## Finding the share of W replaced by Sn that gives WSeS (P-6m2) a chosen density

The aim here is a density of 7.232 g/cm³ for WSeS (P-6m2), to within 0.100 g/cm³, by adjusting the share of W replaced by Sn. Each trial is a calculation with rVV10 in VASP 6.6.1. It helps to keep in mind that the calculations cover just 0, 25, 50, 75 and 100 %, and nothing beyond these settings.

Starting at 75 %, the calculation returns 5.784 g/cm³. This falls short of the target. One result alone cannot tell us the direction to go, so we try 100 % next and get 5.198 g/cm³. That step moved the result away from the target. Turning around, we try 50 % and get 6.516 g/cm³. If the result changed in a straight line, the target would lie at about 23 %. The run at 25 %, the nearest available setting, gives 7.282 g/cm³. The target of 7.232 g/cm³ has now been reached closely enough, and the search finishes after four runs.